The task is to identify, from 8 crystals of three elements, a crystal whose effective electron mass equals 0.40 mₑ within 0.01 mₑ. I proceed candidate by candidate, calculating the effective electron mass with PBE in ABINIT. The atomic positions and cell shapes are those obtained by an earlier relaxation with LDA.

From earlier calculations, the minimum direct gap of each candidate is already known. I list these values in the following table.

```
candidate,minimum direct gap (eV)
YInN2 (P3m1),0.813
LuInN2 (P3m1),1.084
MgZnO2 (P4/mmm),3.216
ScInN2 (P3m1),1.621
BaHI (P4/nmm),2.440
AlB3P4 (P-43m),0.889
Na3ICl2 (P-6m2),2.642
Rb3ICl2 (P-6m2),3.633
```

In earlier results for crystals of three elements, the minimum direct gap and the effective electron mass have mostly risen together, a larger minimum direct gap going with a larger effective electron mass. I follow this trend in picking the next candidate.

A first calculation, for MgZnO2, gives 0.25 mₑ.

As the value is too low, I went on to Rb3ICl2, whose minimum direct gap of 3.633 eV is larger. The calculation gives 0.40 mₑ.

The search is over: this is the crystal that meets the target of 0.40 mₑ.